# Screening crystals that contain hafnium for a target energy of the first bright exciton

We seek a crystal with an energy of the first bright exciton of 5.722 eV, within 0.080 eV, among 12 crystals that contain hafnium. Each candidate is calculated in turn with HSE06+BSE, using VASP. Before these calculations, all structures had been relaxed with r2SCAN.

Previous calculations have determined the refractive index at 589 nm with excitons of all candidates. The table gives these results.

```
candidate	refractive index at 589 nm, with excitons
HfO2 (I4_1/amd)	2.074
ZrHfO4 (Pc)	2.299
Hf3TiO8 (P-43m)	2.323
ZrHf3O8 (I-42m)	2.247
HfO2 (Pbcn)	2.089
MgHfO3 (R3c)	2.051
Hf3N2O3 (Cmcm)	2.298
HfZnF6 (R-3)	1.555
Zr3HfO8 (P1)	2.321
ZrHfO4 (P-4m2)	2.353
HfSiO4 (I4_1/amd)	2.020
ZrHf3O8 (P1)	2.276
```

Earlier results for crystals that contain hafnium show that the refractive index at 589 nm with excitons and the energy of the first bright exciton mostly move in opposite directions. This trend guides the choice of candidates.

The calculation begins with HfO2 (Pbcn) and yields 5.807 eV.

Too high a value calls for a higher refractive index at 589 nm with excitons. The candidate ZrHf3O8 (I-42m), with 2.247, is calculated next and gives 5.774 eV.

This is the crystal that was looked for. No further candidate needs to be examined.